At which biaxial strain in the (001) plane does the density of Sr2TiRuO6 (P4/mmm) come to 5.54 g/cm³, within 0.01 g/cm³? This is answered with PET-OMat-S in UPET 0.3.1. Runs are available only at 0, +0.8, +1.6 and +2.4 %.

Starting at 0 %, the value is 5.66 g/cm³.

The next run uses +1.6 % and gives 5.54 g/cm³. This choice follows from the last result, which was too high, and from the fact that stretching a crystal usually lowers its density. The result is close enough to the target. The search took two runs.